**Adjusting strain along [111] under uniaxial stress in AlGa3Sb4 (P-43m) until the transverse strain matches the target**

I want to find the strain along [111] under uniaxial stress at which the transverse strain of AlGa3Sb4 (P-43m) reaches 0.24 %, within 0.05 %, using PET-MAD-S 1.6+D3(BJ) calculations in UPET. I can only run the calculations at -2.4, -1.2, +1.2 and +2.4 %.

The first run, at -2.4 %, gives 0.54 %.

Result is too high. From physics, a crystal that is stretched in one direction usually shrinks across it. Next I ran -1.2 %, and it gave 0.27 %. That matches 0.24 % within tolerance. Done.